**Search over biaxial strain in the (010) plane for a given strain normal to the plane in Si7Ge (Cm)**

This section looks for the biaxial strain in the (010) plane at which the strain normal to the plane of Si7Ge (Cm) is 0.979 %, within 0.100 %. All runs use MACE-MPA-0 in MACE. Calculations can be carried out only at the following settings: -1.6, -0.8, +0.8 and +1.6 %.

The first run, at -0.8 %, gives 0.495 %. Because a crystal that is stretched in a plane usually gets thinner across it, a value that is too low indicates which side to search next. The choice is -1.6 %, giving 1.030 %. The search is complete, since this value is within the tolerance. Between the runs, interpolation puts the point of exactly 0.979 % at about -1.524 %.